Calculations with PET-MAD-S 1.6, run in UPET, are used to find the share of P replaced by N that gives AlGa5As3P3 (Pm) a Poisson's ratio of 0.2419 within 0.0020. The available settings are limited to 0, 33.3, 66.7 and 100 %, and no runs can be made at other values.

The initial run at 33.3 % gives a value of 0.2552.

The value is too high, but a single run does not indicate the direction. A second run at 0 % gives 0.2430.

The result lies within the tolerance of the target value, so the search is complete after two runs.